Selecting from crystals that contain copper by density

One at a time, 11 crystals that contain copper are calculated with SevenNet-0 in SevenNet until one has a density of 8.83 g/cm³, within 0.20 g/cm³. The candidates and their known mean atomic mass are as follows:

| candidate | structure | mean atomic mass (u) |
|---|---|---|
| AlInCu2Sn2O8 | C2/m | 45 |
| CsCuF2 | R-3m | 59 |
| MgCd2Cu3P4 | P-42m | 56 |
| Zr2CuSbO6 | P4/mmm | 46 |
| Cu2AuSn3 | P6_3/mmc | 113 |
| Al8Co3Cu3Pt2 | Pmm2 | 61 |
| CuPt | R-3m | 129 |
| ZnCuF4 | I4/mcm | 34 |
| AlCo3Cu4 | P3m1 | 57 |
| Cu3Sn | Pmmn | 77 |
| NiCu2Sn | Pmmn | 76 |

Among crystals that contain copper, a higher mean atomic mass mostly goes with a higher density, according to earlier results. The search uses this. The first result, for MgCd2Cu3P4, is 5.03 g/cm³. That is too low, so a crystal with a higher mean atomic mass comes next: Cu3Sn, with 77 u. It gives 8.88 g/cm³. After two runs, Cu3Sn reaches the target with 8.88 g/cm³.